Which of 9 crystals that contain magnesium has a minimum direct gap of 1.644 eV, within 0.080 eV? The minimum direct gap is calculated for one candidate at a time with HSE06@PBE in GPAW. All structures are those obtained by prior relaxation with PBE. Known values of mean atomic mass for the candidates are as follows.

```
candidate,structure,mean atomic mass (u)
SrMg2Sb2,P-3m1,76
MgZn5O6,R3,37
Mg3Se2S,Imm2,44
CaMgF4,P4/mmm,23
MgZnCl4,I4_1/amd,39
Cs2Mg3SeN2,P6/mmm,56
MgZn3O4,P-43m,36
Mg3TeSeS,P3m1,52
MgCd2Se3,I-4m2,81
```

In earlier results for crystals that contain magnesium, those with a higher mean atomic mass mostly showed a smaller minimum direct gap. Candidates are chosen with this in mind.

The first candidate, Cs2Mg3SeN2, gives a minimum direct gap of 0.902 eV. Too low, so the search turns to a lower mean atomic mass, choosing Mg3Se2S (44 u), which gives 3.575 eV. The last two results, joined by a straight line, point to a mean atomic mass near 53 u. Among those left, Mg3TeSeS at 52 u is closest, and it gives 2.169 eV. The results so far and the search rule place the sought crystal at a mean atomic mass between 52 u and 56 u, but none of the remaining candidates falls in this range. The closest result, 2.169 eV, was obtained for Mg3TeSeS.